Question: at which pressure does the volume per atom of TaVO5 (I4mm) reach 15.501 Å³, within 0.200 Å³? We answer it with calculations using PBEsol in ABINIT 10.8.3. The available settings are 0, 4, 8 and 16 GPa. There are no runs at any other setting.

Starting point: 8 GPa, which gives 15.970 Å³. Current value: too high. The physics says that pressure lowers the volume per atom, so the next setting is 16 GPa, and it yields 15.049 Å³. The search ends without a match. The target of 15.501 Å³ falls between the results for 8 GPa and 16 GPa, which are neighbours, but both miss the tolerance. 16 GPa comes closest with 15.049 Å³. Interpolating linearly gives about 12.1 GPa for the target.